The target is a minimum direct gap of 2.2 eV, within 0.1 eV. There are 10 crystals of space group I4_1md to choose from. Each is calculated in turn with PBEsol in VASP 6.6.1. For each candidate, earlier calculations provide the mean nearest-neighbour distance. These values are given in the table.

| candidate | mean nearest-neighbour distance (Å) |
|---|---|
| BaPdTe | 2.944 |
| LaAgSeO | 2.349 |
| In2Te3 | 2.763 |
| HfSiO4 | 1.808 |
| TiSiO4 | 1.792 |
| ScAgSeO | 2.219 |
| TiSnO4 | 1.967 |
| SnSiO4 | 1.813 |
| HfSnO4 | 2.068 |
| ZrTiO4 | 1.965 |

Earlier results for crystals of space group I4_1md show a trend. Those with a larger mean nearest-neighbour distance mostly have a smaller minimum direct gap. We use this to guide the choice.

We start with ZrTiO4, which gives 2.5 eV. Since the value is too high, we move to a larger mean nearest-neighbour distance. The candidate is HfSnO4 (2.068 Å), which gives 2.2 eV. This crystal is the one we looked for. The search ends here.